Finding the share of Al replaced by Y that gives Al2O3 (R-3c) a target formation energy

We run the unnamed code with PBEsol at several values of the share of Al replaced by Y until the formation energy of Al2O3 (R-3c) lies within 0.0030 eV/atom of −3.4086 eV/atom. We restrict the calculations to the settings 0, 25, 50, 75 and 100 %, since the setup admits no others.

We begin with a run at 100 %. It gives −3.6051 eV/atom.

With the first setting at the edge of the range and its value too low, the search has only one direction to go. It proceeds to 75 %, which gives −3.4065 eV/atom.

That meets the tolerance, so no further run is needed.